The aim was to find the thickness of a film with (001) faces at which the work function of W2Mo (I4/mmm) reached 3.334 eV, within 0.006 eV. This was determined by calculations with BLYP in SIESTA. The crystal structures had been relaxed beforehand with PBEsol. The calculations were restricted to 4.7, 9.4, 14.2 and 18.9 Å, and no other settings were available.

The first run, at 14.2 Å, gave 3.239 eV. Being too low, the result called for a second run, since one run alone did not indicate the direction. At 9.4 Å, the value was 3.258 eV. Since the last step had not gone far enough, the next run was made beyond it, at 4.7 Å, yielding 3.336 eV. This met the target of 3.334 eV within the tolerance, and no further runs were made.

The following table records every run in the sequence in which it was carried out.

```
thickness (Å)  work function (eV)
14.2                        3.239
9.4                         3.258
4.7                         3.336
```